Identifying, among films with (001) faces that contain bismuth, a crystal with the required surface energy

Which of 11 films with (001) faces that contain bismuth attains a surface energy of 0.581 J/m², within a tolerance of 0.020 J/m²? Candidates are calculated in turn, at the PBEsol level in VASP. Previous calculations provide the mean nearest-neighbour distance for all of the candidates. These values are given below.

```
candidate        crystal structure    film  mean nearest-neighbour distance (Å)
ScBi(001)                rock salt   5.9 Å                                2.964
YBi(001)                 rock salt  18.7 Å                                3.087
BiPO4(001)                    Cmcm   7.2 Å                                1.673
ZnBi(001)                     Pbca   8.3 Å                                2.618
AuPdSn6Bi2(001)                 P2  17.6 Å                                2.809
CaBi2(001)                    Cmcm  11.3 Å                                3.201
CdBiS2Cl(001)                 Pnma  18.8 Å                                2.575
Ni3Sn2Bi2(001)                C2/m  10.5 Å                                2.557
NaBiF6(001)                  Fm-3m  13.0 Å                                2.045
GaIn3Bi4(001)                I-42m   4.9 Å                                2.976
Ba2BiSb2(001)                 Immm  10.0 Å                                3.294
```

In earlier results for films with (001) faces that contain bismuth, the mean nearest-neighbour distances and surface energies have mostly risen together, a larger mean nearest-neighbour distance usually meaning a higher surface energy. The selection follows this pattern.

For CaBi2(001), the first crystal calculated, the surface energy is 0.644 J/m². Being too high, the result points towards a smaller mean nearest-neighbour distance. The choice falls on YBi(001) (3.087 Å), which gives 0.574 J/m². This is the crystal that was looked for, and no further candidates need be examined.